The aim is to determine the pressure for which HfTi2TaSi4 (Pmmm) attains a volume per atom of 14.82 Å³, within a tolerance of 0.07 Å³. The calculations are carried out in VASP with PBEsol. Calculations are available only at the following settings: 0, 4, 8, 12 and 16 GPa.

A first calculation at 0 GPa returns 15.25 Å³. So far the result is too high. It is known that pressure lowers the volume per atom. The search therefore moves to 4 GPa, which yields 14.83 Å³. The deviation from the target is within the tolerance, and the search stops here.